The task is to find, among 14 crystals that contain zinc, one with a bulk modulus of 53.83 GPa to within 5.00 GPa. Candidates are calculated one by one with SevenNet-l3i5 in SevenNet.

For each candidate, the mean nearest-neighbour distance has already been calculated. The values are as follows.

\begin{tabular}{lr}
\hline
candidate & mean nearest-neighbour distance (Å) \\
\hline
Mg4ZnO5 (Immm) & 2.1256 \\
KNaZn2F6 (Fm-3m) & 2.2160 \\
Zn5CoO6 (P3m1) & 2.0032 \\
ZnSnAs2 (P-4m2) & 2.5417 \\
Zn3CuO4 (Pm-3m) & 2.1551 \\
Sr3ZnFe2O6 (P4/mmm) & 2.1888 \\
ZnPbSb4O12 (P-31m) & 2.0614 \\
Na2MnZnO4 (P-6m2) & 2.0135 \\
Mg4ZnCdO6 (Cm) & 2.0079 \\
MgZn2SeS2 (P3m1) & 2.3891 \\
ZnSiN2 (R3m) & 1.7894 \\
HfZnO3 (Cm) & 1.9871 \\
Mg3ZnSi2O8 (Pmc2\_1) & 1.7732 \\
Zn4TeSe3 (P3m1) & 2.5105 \\
\hline
\end{tabular}

For crystals that contain zinc, earlier calculations indicate that the bulk modulus is mostly lower where the mean nearest-neighbour distance is larger. The selection of candidates follows this trend.

For Sr3ZnFe2O6, the first candidate, the bulk modulus comes out at 94.50 GPa. With the result above the target, MgZn2SeS2 follows, having a mean nearest-neighbour distance of 2.3891 Å, which is larger. Its result is 60.73 GPa. Drawing a straight line through the two latest results gives a mean nearest-neighbour distance of roughly 2.4300 Å. Zn4TeSe3, with 2.5105 Å, is nearest among those remaining and returns 51.66 GPa. The result falls within the tolerance of the target, so this is the crystal being sought.